The question is which of 13 crystals of four elements has a Young's modulus of 201 GPa, within 10 GPa. The Young's modulus is calculated with SevenNet-l3i5 in SevenNet, one candidate at a time.

Below is the mean nearest-neighbour distance of each candidate, taken from earlier calculations.

| candidate | structure | mean nearest-neighbour distance (Å) |
|---|---|---|
| CoRuSi2Sb2 | R3m | 2.53 |
| TiMo3CN3 | P3m1 | 2.17 |
| Zr2NbCN2 | I4mm | 2.24 |
| Ga3WMo2O12 | C2/m | 1.95 |
| TaReSi2Pb2 | C2/m | 2.78 |
| Hf2TiCN2 | Imm2 | 2.22 |
| MgZnCd3Te5 | Cm | 2.78 |
| MnCoMo2Ge2 | P3m1 | 2.49 |
| Sr2ZrHfO6 | P4mm | 2.20 |
| CsLaIrO4 | I4mm | 2.19 |
| W2SiGeO8 | I-4 | 1.81 |
| YCd4BiO4 | P4/mmm | 2.37 |
| NiPt4W2Si5 | Pm | 2.44 |

For crystals of four elements, earlier results show a lower Young's modulus mostly in those with a larger mean nearest-neighbour distance. The search follows this. The search begins with Sr2ZrHfO6, whose Young's modulus is 172 GPa. Below the target. CsLaIrO4 has a smaller mean nearest-neighbour distance, 2.19 Å, and gives 71 GPa. Against the rule of thumb, CsLaIrO4 moved the value away from the target. The mean nearest-neighbour distance evidently does not decide alone. I continued from there. Since the value is too low, the next choice is Ga3WMo2O12, whose mean nearest-neighbour distance is smaller at 1.95 Å. The result is 199 GPa. So this crystal is the one that was wanted, and no further candidates need to be checked.